This brief searches 10 crystals of space group P6_3/mmc for one whose minimum direct gap is 1.199 eV, to within 0.090 eV. Each candidate is calculated in turn with r2SCAN+D4, using the unnamed plane-wave code.

The mean nearest-neighbour distance of each candidate is known from earlier calculations and is listed below.

| candidate | mean nearest-neighbour distance (Å) |
|---|---|
| Zn2AlInO5 | 1.942 |
| GaSe | 2.444 |
| AlAuS2 | 2.321 |
| LiAlS2 | 2.286 |
| AlN | 1.897 |
| Mg2AlInO5 | 1.937 |
| GaN | 1.902 |
| InCuO2 | 1.913 |
| GaTe | 2.546 |
| InCuSe2 | 2.364 |

Earlier results indicate that, for crystals of space group P6_3/mmc, the minimum direct gap is mostly smaller where the mean nearest-neighbour distance is larger. The choice of candidates follows this pattern.

First in line is GaSe, with a calculated value of 1.507 eV. To bring the value down, the search moves to a larger mean nearest-neighbour distance. With 2.546 Å, GaTe is chosen, and it gives 1.187 eV. That matches the target of 1.199 eV, so this is the crystal that was sought.